The aim is to find the thickness of a film with (010) faces at which VWSi2Ge2 (Cmmm) attains a density of states near the Fermi level of 0.526 states/eV per atom, to within 0.010 states/eV per atom. Calculations with PBE in GPAW provide the answer. We restrict the runs to 4, 8, 12 and 16.1 Å, and no intermediate settings are computed.

The first run, at 16.1 Å, gives 0.494 states/eV per atom. The initial run, at the extreme setting, undershoots. Since nothing lies further out, the search continues inward with 8 Å, which returns 0.595 states/eV per atom. Between 8 Å and 16.1 Å the result crosses the target, so we run 12 Å next. It yields 0.531 states/eV per atom. This is within the tolerance of the target value, so the search ends.